Search over strain along [100] under uniaxial stress for a target volume per atom in BaSrRu2O6 (Amm2)

Objective: a volume per atom of 12.542 Å³ ± 0.005 Å³ for BaSrRu2O6 (Amm2), reached by adjusting the strain along [100] under uniaxial stress. Method: PBEsol, run in VASP 6.6.1. Runs can only be made at the following settings: 0, +0.8, +1.6 and +2.4 %.

At 0 %, the first calculation yields 12.505 Å³.

Status: the value is too low. It is known that stretching a crystal usually gives it more volume. Setting +0.8 % lies on the side this indicates, and its result is 12.539 Å³.

That meets the target of 12.542 Å³ within the set tolerance, so no further runs are needed.